Searching point defects in crystals that contain carbon for a wanted defect formation energy

Using rev-vdW-DF2 in VASP 6.6.1, candidates among 8 point defects in crystals that contain carbon are calculated one by one until one has a defect formation energy within 0.100 eV of 7.989 eV.

The maximum shift of a host atom of each candidate is known from earlier calculations:

| candidate | crystal structure | defect | max. shift of a host atom (Å) |
|---|---|---|---|
| H6C6Br3N | P2_1/m | H vacancy (site 3 of 5), cell of 31 atoms | 0.088 |
| C | P6_3/mmc | C vacancy (site 1 of 2), cell of 47 atoms | 0.036 |
| GeSiC2 | R3m | Ge vacancy, cell of 27 atoms | 0.173 |
| MnC2S2N2 | P-1 | S vacancy, cell of 27 atoms | 0.676 |
| WC | R3m | W vacancy (site 1 of 2), cell of 27 atoms | 0.156 |
| BiC2O3 | C2/m | O vacancy (5-fold site), cell of 35 atoms | 0.225 |
| ZrC | R3m | Zr interstitial, cell of 29 atoms | 1.947 |
| SiC | P-6m2 | O interstitial, cell of 37 atoms | 1.305 |

Earlier results for point defects in crystals that contain carbon show that those with a larger maximum shift of a host atom mostly have a lower defect formation energy. This guides the choice of the next candidate.

Candidate one, the Ge vacancy in GeSiC2, has a defect formation energy of 4.218 eV. Below the target: a smaller maximum shift of a host atom is needed, and the C vacancy in C, at 0.036 Å, gives 7.987 eV. That matches the target of 7.989 eV, and the search stops after two runs.